Screening crystals of space group R3m that contain boron for a chosen maximum zone-centre phonon frequency without LO shift

Here the question was which of 13 crystals of space group R3m that contain boron reaches a maximum zone-centre phonon frequency without LO shift of 934.66 cm⁻¹, to within 20.00 cm⁻¹. The candidates were done one after another with MACE-MPA-0 in MACE 0.3.16.

From earlier calculations, the volume per atom of each candidate is already known:

| candidate | volume per atom (Å³) |
|---|---|
| BSbN2 | 10.79 |
| B4Sb2AsN | 14.43 |
| Sc2Hf3BC4 | 13.15 |
| LiBSe2 | 18.68 |
| InBSbAs | 23.89 |
| Ga2InB2Sb5 | 26.13 |
| LiBS2 | 15.07 |
| VBC2 | 8.93 |
| GdGa3B3 | 17.27 |
| GaB6P7 | 12.55 |
| LiBTe2 | 23.49 |
| Na2ZrAlBO6 | 13.03 |
| InBP2 | 18.27 |

Earlier results for crystals of space group R3m that contain boron show that those with a larger volume per atom mostly have a lower maximum zone-centre phonon frequency without LO shift. That gives a sensible way to choose which candidate to try.

Starting with Na2ZrAlBO6, the calculated maximum zone-centre phonon frequency without LO shift is 1098.98 cm⁻¹.

Too high, so the next choice is a crystal whose volume per atom is larger. That is GdGa3B3, at 17.27 Å³, and it comes out at 947.54 cm⁻¹.

This crystal is the answer, since its result is within the tolerance of the target.